At which pressure does the c-axis Drude plasma energy of WC (WC type) come to 3.435 eV, within 0.006 eV? I answered this with PBEsol calculations in VASP. Runs can be done at 0, 4, 8 and 12 GPa and at no other setting.

I began with a run at 0 GPa and got 3.320 eV. The first run, made at the limit of the available settings, produced a value that was too low. All remaining candidates therefore lay on one side of it, and of these I took 4 GPa, which gave 3.357 eV. A straight line through the last two runs reaches the target at about 12.4 GPa. The nearest setting available is 12 GPa, and it gave 3.439 eV. Since this lies within the tolerance, no further runs were needed. The search took three runs in total.

For reference, here are all of these runs in the order they were carried out.

| pressure (GPa) | c-axis Drude plasma energy (eV) |
|---|---|
| 0 | 3.320 |
| 4 | 3.357 |
| 12 | 3.439 |